Using GPAW with HSE06@PBE, we calculate the electron affinity of 8 sheets that contain arsenic, one at a time, until one reaches 4.0 eV within 0.1 eV. Before the calculations, the structures were relaxed using r2SCAN+D3(BJ).

Earlier calculations give the band gap of each candidate, listed below.

```
candidate,form,band gap (eV)
As2S3,2 layers,2.962
GeAsSe,single layer,2.746
As2O3,2 layers,5.014
As2Se3,2 layers,1.175
AsPO4,single layer,6.371
SbAsO4,single layer,5.133
GeAs,single layer,2.110
B2AsN,single layer,2.151
```

In earlier results for sheets that contain arsenic, candidates with a larger band gap were mostly those with a smaller electron affinity. This informs which one we try next.

1. The first result, for SbAsO4, is 2.4 eV.
2. Since the value falls short, we try As2Se3, whose band gap is smaller at 1.175 eV. It gives 4.2 eV.
3. A straight line through the last two results puts the target at a band gap of about 1.615 eV. The closest remaining candidate is GeAs (2.110 eV), which gives 3.4 eV.

We stop the search after three runs. Our results indicate a band gap in the range from 1.175 eV to 2.110 eV for the wanted crystal, aiming at 4.0 eV. None of the candidates not yet tried falls within this window. As2Se3's result, 4.2 eV, came closest.